The aim is to identify, among 8 crystals that contain indium, one whose bulk modulus equals 42 GPa within 3 GPa. Each candidate is calculated separately in VASP using PBEsol. The following table lists the formation energy of the candidates, taken from previous calculations.

| candidate | structure | formation energy (eV/atom) |
|---|---|---|
| InBP2 | P-4m2 | 0.0510 |
| In2SbAs | Pmn2_1 | −0.1208 |
| In2Cu3RhO6 | C2/m | −1.0293 |
| KSrIn3P4 | P-43m | −0.0712 |
| NaIn2 | I4/mmm | −0.1217 |
| Al5InAs3P3 | Cm | −0.4379 |
| AlGa2In3P6 | C222 | −0.3123 |
| Sc3InN | Pm-3m | −1.2397 |

For crystals that contain indium, previous results show a tendency for the bulk modulus to be lower where the formation energy is higher. This is used to guide the search.

The initial calculation, for Sc3InN, returns 115 GPa. That is too high, so the next candidate has a higher formation energy: Al5InAs3P3, at −0.4379 eV/atom. It gives 76 GPa. With the value too high, KSrIn3P4 is chosen next for its higher formation energy of −0.0712 eV/atom. The calculation returns 43 GPa. This lies within the tolerance around the target of 42 GPa, so this crystal is the one sought. The search required three runs.